Goal: among 10 crystals that contain niobium, find one with a volume per atom of 15.1 Å³, within 0.2 Å³. Volume per atom is calculated one candidate at a time with MACE-MPA-0 in MACE.

The table lists the known mean atomic mass of each candidate.

```json
[
  {"candidate": "La3NbO7", "structure": "Cmcm", "mean atomic mass (u)": 56.51},
  {"candidate": "Nb2MoSi6", "structure": "C222", "mean atomic mass (u)": 50.03},
  {"candidate": "NbGe2", "structure": "Fddd", "mean atomic mass (u)": 79.39},
  {"candidate": "NbMnNiIr", "structure": "Pmm2", "mean atomic mass (u)": 99.69},
  {"candidate": "NbIrRu2O8", "structure": "Imm2", "mean atomic mass (u)": 51.27},
  {"candidate": "TiNb3O8", "structure": "Cmmm", "mean atomic mass (u)": 37.88},
  {"candidate": "NbNi4P2", "structure": "P4_2/mnm", "mean atomic mass (u)": 55.66},
  {"candidate": "Na2TaNbS6", "structure": "R3", "mean atomic mass (u)": 51.22},
  {"candidate": "Nb2NiRuSi2", "structure": "R-3m", "mean atomic mass (u)": 66.96},
  {"candidate": "TiNbO4", "structure": "P-4m2", "mean atomic mass (u)": 34.13}
]
```

Among crystals that contain niobium, earlier results link a higher mean atomic mass to a larger volume per atom in most cases. The search uses this to pick the next candidate.

Starting point TiNbO4, result 10.8 Å³.

Result too low. Next candidate La3NbO7, mean atomic mass 56.51 u, higher than before. Result 15.2 Å³.

Match found after two runs: this is the crystal that was sought.